Target: a density of 4.571 g/cm³, within 0.300 g/cm³. The candidates are 11 crystals of space group Fmm2. We run r2SCAN calculations in the unnamed code, one crystal after another. We list the mean atomic mass of each candidate, which is already known.

\begin{tabular}{lr}
\hline
candidate & mean atomic mass (u) \\
\hline
Al2Ga2As3P & 56.14 \\
TiTa3Si2 & 107.81 \\
CdCu2SiSe2S2 & 61.21 \\
CdAg2GeSe2S2 & 77.86 \\
Ba4Mg2In2SiGe3 & 89.46 \\
TiZnCu2Se2S2 & 57.80 \\
Na3PSe2S2 & 40.25 \\
GaIn3Sb2As2 & 100.94 \\
Si9GeSn2 & 46.90 \\
ZrTa3Si2 & 115.04 \\
HfTa3Si2 & 129.58 \\
\hline
\end{tabular}

In earlier results for crystals of space group Fmm2, candidates whose mean atomic mass is higher mostly have a density that is higher. We rely on this when choosing.

We start with TiTa3Si2. The result is 11.306 g/cm³.

Since the value is too high, we look for a lower mean atomic mass. Si9GeSn2 has 46.90 u. It gives 3.284 g/cm³.

Drawing a straight line through the last two results gives a mean atomic mass of about 56.67 u. We pick Al2Ga2As3P, whose mean atomic mass of 56.14 u is closest. It gives 4.201 g/cm³.

A straight line through the last two results puts the target at a mean atomic mass of about 59.87 u. Of the remaining candidates, CdCu2SiSe2S2 comes nearest (61.21 u). It gives 4.916 g/cm³.

Above target. The next choice is TiZnCu2Se2S2, with a lower mean atomic mass of 57.80 u. Its result is 4.726 g/cm³.

The result is close enough to the target. So this crystal is the one we wanted.